The task is to determine at which biaxial strain in the (001) plane the density of Al4CoNi3 (P4/mmm) comes to 6.059 g/cm³ within 0.006 g/cm³. Each run is a PBEsol calculation in VASP. In this exercise the calculations can be carried out only at the settings -1.5, -0.75, 0, +0.75 and +1.5 %, so the answer must be chosen from among these values.

A first calculation at 0 % yields 6.124 g/cm³. At this stage the value is too high. It is known that stretching a crystal usually lowers its density, and so the setting +1.5 % should bring the value closer to the target. The run gives 6.056 g/cm³. The result is within the tolerance of the target, so we stop here, having made two runs. To hit 6.059 g/cm³ exactly, interpolation between the runs suggests a setting of about +1.434 %.